The task: find the pressure at which LiBiO3 (R-3c) has a volume per atom of 11.6 Å³, within 0.1 Å³. We calculate with PBEsol in the unnamed code. We restrict the search to 0, 2, 4 and 8 GPa, since these are the only settings at which a run is possible.

At 0 GPa, our first run yields 11.9 Å³.

So far the result is too high. We know that pressure lowers the volume per atom. This points us to 2 GPa, and the run there gives 11.8 Å³.

The value approaches the target but does not reach it. At 4 GPa, further along, we get 11.6 Å³.

The result matches 11.6 Å³ within the tolerance, which ends the search.